**Searching films with (001) faces for a target ionisation energy**

Candidates from a set of 13 films with (001) faces are calculated one at a time with HSE06 in VASP 6.6.1, until one shows an ionisation energy of 5.32 eV within 0.10 eV. We use crystal structures that were previously relaxed with PBE. For each candidate, the band gap is known from earlier calculations and appears in the table below.

| candidate | crystal structure | film | band gap (eV) |
|---|---|---|---|
| GeSnO4(001) | P2/c | 5.1 Å | 4.30 |
| PbTe(001) | rock salt | 13.1 Å | 1.63 |
| CdSbS2Cl(001) | Pnma | 6.4 Å | 2.03 |
| GaN(001) | rock salt | 12.8 Å | 1.17 |
| AgCl(001) | rock salt | 16.8 Å | 2.54 |
| Si(001) | diamond | 6.8 Å, H-capped | 2.44 |
| ScAlO3(001) | Pnma | 9.9 Å | 5.14 |
| NaLuO2(001) | I4_1/amd | 7.5 Å | 4.05 |
| CsI3(001) | Pnma | 15.7 Å | 2.83 |
| CsCl(001) | rock salt | 14.2 Å | 5.76 |
| Zr3Ti3Se4O8(001) | – | 8 Å, Se at the surface | 1.93 |
| Hg2As3I(001) | C2/c | 4.2 Å | 1.97 |
| BiF3(001) | Pnma | 7.6 Å | 5.73 |

Earlier results for films with (001) faces show that those with a larger band gap mostly have a higher ionisation energy, and this trend guides the choice among the candidates. For CsCl(001), the first candidate, we obtain an ionisation energy of 6.72 eV. The value exceeds the target, and we choose GeSnO4(001), whose band gap is smaller at 4.30 eV. It gives 9.80 eV. Contrary to the rule of thumb, GeSnO4(001) lands further from the target, which shows that band gap is not all that counts. The search goes on. Since the result is too high, the next candidate has a smaller band gap. For GaN(001) (1.17 eV), we obtain 5.32 eV. This crystal meets the requirement, and no further candidates need checking.